The aim is to find, among 10 crystals of three elements, one with a shear modulus of 54.1 GPa, within 5.0 GPa. Candidates are calculated one at a time with PBEsol in VASP.

The table below lists the volume per atom of each candidate, taken from earlier calculations.

| candidate | volume per atom (Å³) |
|---|---|
| HfInCu2 (Heusler) | 15.7 |
| Si3CO8 (C2) | 11.8 |
| Ti3Co4Pt (R-3m) | 12.4 |
| ZrCdO3 (R-3) | 13.2 |
| Cs3LiBr4 (Pm-3m) | 42.7 |
| TiSiO4 (Pmn2_1) | 9.1 |
| CaAl2S4 (I-4) | 22.0 |
| Mg3TiB8 (P6/mmm) | 9.1 |
| Sc3GaN4 (P4/mmm) | 10.8 |
| CdAsP (I2_12_12_1) | 23.1 |

The choice is guided by earlier results for crystals of three elements: those with a larger volume per atom mostly have a lower shear modulus.

For the first candidate, CaAl2S4, the result is 18.7 GPa. Since the result is too low, HfInCu2 is chosen for its smaller volume per atom (15.7 Å³). It gives 56.1 GPa. That value lies within the tolerance, and the search among crystals ends here after two runs.